Which of these 12 crystals that contain iodine has a density of 5.93 g/cm³, within 0.10 g/cm³? We calculate the density for one candidate at a time, using PBE in VASP.

The table below lists the mean atomic mass of each candidate, which we already know.

```
candidate	structure	mean atomic mass (u)
Ca2I	R3m	69.02
MgSI	Cmmm	61.09
Nd3Si2I	P4/mmm	102.63
CuI	NiAs type	95.22
Sr2I	P-3m1	100.71
KI	Imm2	83.00
Y4I	Im-3m	96.50
AgI	zinc blende	117.39
Al3S4I	P-43m	42.01
NdPbI4	P4/mmm	143.17
KI3	P6_3/mmc	104.95
MgS2I3	P4/mmm	78.19
```

Earlier results tell us something useful about crystals that contain iodine: when the mean atomic mass is higher, the density is mostly higher as well. This guides which candidate we pick.

1. We begin with Y4I, and the result is 4.54 g/cm³.
2. Too low. So we look for a higher mean atomic mass and choose AgI, at 117.39 u. Its result is 5.37 g/cm³.
3. A linear estimate based on the last two results points to a mean atomic mass of about 131.48 u. We pick NdPbI4, whose mean atomic mass of 143.17 u is nearest among the remaining crystals, and get 5.89 g/cm³.

This is the one we were after, with the target of 5.93 g/cm³ met, and the search ends after three runs.